Which of 14 films that contain indium has a surface energy of 1.40 J/m², within 0.04 J/m²? We calculate the surface energy for one candidate at a time, with PBE in the unnamed code. The mean nearest-neighbour distance of every candidate is already known from earlier calculations. Here they are.

```
candidate,crystal structure,film,mean nearest-neighbour distance (Å)
Al3GaInAs5(11-20),R3m,6.2 Å,2.49
Y3In2N5(11-20),R-3m,5.2 Å,2.19
MgAlInO4(11-20),R3m,5.0 Å,1.91
GaIn3As4(11-20),R3m,4.3 Å,2.55
ScAl2InO6(001),P2_1/c,5.1 Å,1.86
InP(110),zinc blende,6.3 Å,2.56
AlInSbAs(11-20),P3m1,8.6 Å,2.56
In3Ag2Au3Pd4(010),Imm2,18.9 Å,2.85
In4SbAs3(11-20),P3m1,4.4 Å,2.65
ScAlIn2N4(010),Cm,5.2 Å,1.97
ScInO3(11-20),R3c,10.9 Å,2.06
YScInN3(010),Imm2,9.5 Å,2.28
Sc2InN3(010),Immm,6.9 Å,2.24
GaInSe3(11-20),R3c,6.8 Å,2.48
```

Earlier results for films that contain indium show a pattern. Those with a larger mean nearest-neighbour distance mostly have a lower surface energy. This guides the choice of the next candidate.

The first candidate is InP(110). Its surface energy comes out at 0.63 J/m². Too low. ScInO3(11-20) has a smaller mean nearest-neighbour distance, namely 2.06 Å, so it comes next. It gives 1.25 J/m². That falls short. Next is ScAlIn2N4(010), whose mean nearest-neighbour distance is smaller at 1.97 Å. The calculation yields 1.40 J/m². That is close enough to 1.40 J/m². The search among the crystals ends here.